At what thickness of a film with (010) faces does the ionisation energy of GaCuSeS (Cc) come to 5.71 eV, within 0.03 eV? This is settled by calculations with PBEsol in VASP. No settings other than 3.8, 7.7, 11.5 and 15.4 Å were accessible to the calculations.

Starting at 15.4 Å, the result is 5.19 eV.

The value from the first run, made at an extreme setting, lies below the target. With the search thus confined to one side, 7.7 Å follows and gives 5.28 eV.

The step moved toward the target without reaching it. Going further, to 3.8 Å, gives 5.71 eV.

This meets the target: at 3.8 Å the value is 5.71 eV, after three runs in all.